At which strain along [001] under uniaxial stress does the effective hole mass of La3Al3N2O6 (Cm) come to 3.3 mₑ, within 0.1 mₑ? Calculations with PBEsol in VASP answer this. Only the settings -2.4, -1.2, 0 and +1.2 % can be used for the calculations.

We start at 0 %, which gives 3.7 mₑ. Since the result is too high and the direction is not known from a single run, we try -2.4 %. This gives 3.2 mₑ. With this result inside the tolerance, the search for 3.3 mₑ is complete after two runs.